**Minimum direct gap of Ti2Si3C5 (P3m1) as a function of pressure**

This search uses r2SCAN in the unnamed code to find out at which pressure the minimum direct gap of Ti2Si3C5 (P3m1) comes to 1.42 eV, within 0.01 eV. For the record, PBEsol was used to relax the crystal structures before these values were calculated. The available settings are limited to 0, 5, 10 and 20 GPa.

The first run, at 0 GPa, gives 1.45 eV. Run one used an extreme setting, and its value was too high. That leaves settings on one side only, and 5 GPa comes next, giving 1.42 eV. That is within tolerance of the target, so the search stops here after two runs.